### Screening crystals of space group Amm2 for a target mean nearest-neighbour distance

Target: a mean nearest-neighbour distance of 2.20 Å, within 0.03 Å, among 11 crystals of space group Amm2. Each candidate is calculated in turn with SevenNet-l3i5 in SevenNet 0.13.0. Listed below is the mean atomic mass of each candidate, known in advance.

| candidate | mean atomic mass (u) |
|---|---|
| ZrSiGe2O6 | 36.06 |
| BaCaZr2O6 | 45.59 |
| GaIn3As3P | 83.74 |
| WSiGe | 94.85 |
| K2NbSbO6 | 38.89 |
| Nb6PbS16 | 55.55 |
| CaCdS2O8 | 28.72 |
| TiAl4W | 56.61 |
| ZrHf2TiO8 | 52.01 |
| KLaZr2O6 | 45.64 |
| Ba2Ca2TiRuO8 | 45.12 |

Among crystals of space group Amm2, a higher mean atomic mass has mostly gone with a larger mean nearest-neighbour distance in earlier results, and the search uses this as a guide. A first calculation for Nb6PbS16 returns 2.40 Å. Next, Ba2Ca2TiRuO8, picked for its lower mean atomic mass of 45.12 u because the last value was too high. It returns 2.14 Å. The next choice follows a straight line through the last two results, which reaches the target at a mean atomic mass near 47.53 u. Nearest remaining is KLaZr2O6 (45.64 u), with 2.20 Å. Since this crystal fits, the search stops after three runs.